The aim is to find the biaxial strain in the (001) plane at which the band gap of WMo3O12 (Pm) equals 2.253 eV to within 0.040 eV. Calculations were performed with r2SCAN+rVV10 in the unnamed code. Within this data set, the setting takes the values -2.4, -1.2, 0, +1.2 and +2.4 % only.

The initial calculation at 0 % yields 1.880 eV. Since the result falls short of the target and one run does not indicate the direction, a second calculation was made at +2.4 %. It yields 2.251 eV. The deviation from the target of 2.253 eV is within the tolerance, and the search ends after two runs.